Here the mean nearest-neighbour distance of TiN (rock salt) should come out at 2.1236 Å, within 0.0010 Å. The unknown is the biaxial strain in the (111) plane. We search for it with PET-MAD-S 1.6 runs in UPET. Bear in mind that the runs are limited to 0, +0.8, +1.6 and +2.4 %.

To begin, we take 0 %. This yields 2.1211 Å.

The current value is too low. It is known that stretching a crystal usually moves its atoms apart. This points towards +0.8 %, which gives 2.1277 Å. The target of 2.1236 Å lies between the results for 0 % and +0.8 %. These are neighbouring settings. Neither result is within the tolerance. The closest is 0 %, at 2.1211 Å. A straight line between the two reaches the target at about +0.30 %.